Which of 9 crystals of space group R-3c that contain oxygen has a Debye temperature of 388 K, within 7 K? To find out, I calculated the Debye temperature with SevenNet-l3i5 in SevenNet for one candidate after another.

Each candidate is listed below with its mean atomic mass, known in advance.

| candidate | mean atomic mass (u) |
|---|---|
| Co2O3 | 33 |
| In2O3 | 56 |
| LiBiO3 | 53 |
| Ca4ZrO6 | 32 |
| Al2O3 | 20 |
| ScInO3 | 42 |
| Ga2O3 | 37 |
| Sr3LiSbO6 | 44 |
| Sr4ZrO6 | 49 |

In my earlier results for crystals of space group R-3c that contain oxygen, those with a higher mean atomic mass mostly have a lower Debye temperature. I used this to guide the choice, but only within crystals of space group R-3c that contain oxygen.

I calculated Ga2O3 first. The result was 565 K. The result was above the target, so the next run was Sr4ZrO6, with its higher mean atomic mass of 49 u. It gave 389 K. This crystal is the one I was looking for, so the search ends here.